Looking for the shear strain ε_xy that puts the band gap of SrTiO3 (cubic perovskite) at 1.75 eV to within 0.01 eV, using LDA calculations in the unnamed code. The available settings are limited to 0, +0.33, +0.67, +1, +1.33, +1.67 and +2 %, and the answer must be sought among these.

We started at 0 % and got 1.85 eV. Since the first run already used an extreme setting and its value was too high, the search can only move one way. +1 % is next and gives 1.80 eV. The linear estimate says about +2.00 %. We ran the nearest available setting, +2 %, and got 1.75 eV. That is within the tolerance, so the search stops here after three runs.